The question is which of 17 crystals that contain zirconium has a volume per atom of 14.9 Å³, within 0.6 Å³. I calculate the volume per atom for one candidate at a time with PBE in GPAW.

The mean atomic mass is already known for each candidate:

| candidate | structure | mean atomic mass (u) |
|---|---|---|
| ZrSnO4 | P2_1/c | 46 |
| ZrSi2SnO8 | Immm | 33 |
| Cs2BaZrS4 | P-3m1 | 78 |
| Zr2HfNbO8 | P-4m2 | 48 |
| Zr2TaNbN4 | P-6m2 | 64 |
| Ba2ZrSnO6 | Fm-3m | 58 |
| Zr2GeO6 | P-3m1 | 39 |
| LuZrSb | I4/mmm | 129 |
| Zr2SiC | Pmmn | 56 |
| ZrCoP | P-62m | 60 |
| ZrMn2 | cubic Laves | 67 |
| ZrTi3O8 | C222 | 30 |
| Zr3TiO8 | I-42m | 37 |
| Zr2HfN3 | P-3m1 | 67 |
| Zr2TiSi3O12 | P2 | 28 |
| ZrHfGe2O8 | P422 | 45 |
| Zr2Zn | I4/mmm | 83 |

In earlier results for crystals that contain zirconium, the ones with a higher mean atomic mass have mostly shown a larger volume per atom. This guides which candidate I try next.

1. I begin with LuZrSb and obtain a volume per atom of 24.4 Å³.
2. The value is above the target. I move to Zr2Zn, whose mean atomic mass is lower (83 u), and obtain 20.4 Å³.
3. With the result above the target, I go to a lower mean atomic mass and calculate ZrCoP (60 u). It gives 14.1 Å³.
4. Linear estimate from the last two results: the target at a mean atomic mass near 63 u. The closest remaining candidate is Zr2TaNbN4, with 64 u, and it yields 11.3 Å³.
5. The result for Zr2TaNbN4 went against the expected direction, so the mean atomic mass is not all that matters. I carry on with the search. With the result below the target, I go to a higher mean atomic mass and calculate Cs2BaZrS4 (78 u). It gives 31.4 Å³.
6. The last value is too high. I continue with ZrMn2, whose mean atomic mass of 67 u is lower, and get 14.4 Å³.

The result is close enough to 14.9 Å³, so this crystal is my answer.